The mean nearest-neighbour distance of GaInTe2 (I4/mcm) is to be brought to 2.8334 Å, within 0.0030 Å, by varying the biaxial strain in the (110) plane. Each run is a PET-MAD-S 1.6 calculation in UPET. Only the settings -2, -1, 0, +1 and +2 % are available for runs.

The search starts at 0 %, which gives 2.8389 Å. -2 % is chosen next, because the value is too high and stretching a crystal usually moves its atoms apart. It gives 2.8131 Å. With the target between the results at -2 % and 0 %, the next setting is -1 %, giving 2.8255 Å. Neither -1 % nor 0 %, which are neighbours, gives a result within the tolerance of the target, although 2.8334 Å lies between their results. The best is 0 % at 2.8389 Å. Interpolating linearly gives about -0.4 % for the target.